The task is to find the biaxial strain in the (001) plane that brings the minimum optical phonon frequency of ZrHfO4 (P-4m2) to 114 cm⁻¹ within 2 cm⁻¹. To this end, calculations were performed with PBEsol in VASP 6.6.1. The available settings are limited to -3, -2, -1 and 0 %, and calculations at intermediate values are not possible.

The initial run was made at 0 % and produced 98 cm⁻¹. The starting setting was the most extreme one available. Its value fell short of the target. Settings on the far side do not exist, so the search moved the other way. With -1 %, the value is 115 cm⁻¹. This lies within the tolerance of the target, and the search is concluded after two runs. If the runs are interpolated, 114 cm⁻¹ exactly is expected at approximately -0.94 %.